Calculations with r2SCAN+D3(BJ)-ATM in the unnamed code search 9 crystals that contain tantalum for a maximum zone-centre phonon frequency without LO shift of 654 cm⁻¹, within 30 cm⁻¹, one candidate at a time.

Earlier calculations give the mean nearest-neighbour distance of each candidate, as the table below lists.

```
candidate,structure,mean nearest-neighbour distance (Å)
TaCu3S4,P-43m,2.3208
TaCuAg2Te4,P-42m,2.6243
Ba2LaTaO6,R-3,2.1795
YTaSi2O8,I-4m2,1.7128
TaNbN2,P-6m2,2.2022
LuTaSi2O8,I-4m2,1.7069
Ba2TaAlO6,Fm-3m,2.1434
K2TaNbO6,Fm-3m,2.1575
K2TaBiO6,Fm-3m,2.1672
```

Earlier results for crystals that contain tantalum show that those with a larger mean nearest-neighbour distance mostly have a lower maximum zone-centre phonon frequency without LO shift, and this guides the choice of the next candidate.

For the first candidate, K2TaNbO6, the calculation gives 919 cm⁻¹.

That is too high, so the next candidate has a larger mean nearest-neighbour distance: TaCu3S4, at 2.3208 Å. It gives 420 cm⁻¹.

From the last two results, a linear estimate places the target at a mean nearest-neighbour distance of about 2.2442 Å. We choose TaNbN2, whose mean nearest-neighbour distance of 2.2022 Å is nearest, and obtain 674 cm⁻¹.

This meets the target of 654 cm⁻¹, so this crystal is the one sought.